Our goal: tune the share of Hg replaced by Zn until the lattice parameter a of Cd4Hg2Se5S (Cm) comes to 4.2104 Å, to within 0.0070 Å. Each run is a PET-OMat-S+D3(BJ) calculation done in UPET 0.3.1. Keep in mind that runs are possible only at 0, 25, 50, 75 and 100 %, and at no other setting.

Starting at 25 %, we get 4.2807 Å. The value is above the target, and one point doesn't show us the direction. A second run at 50 % gives 4.2487 Å. Putting a straight line through the last two results puts the target at roughly 80 %. The closest setting is 75 %, and there we get 4.2072 Å. That is within the tolerance, and the search stops after three runs.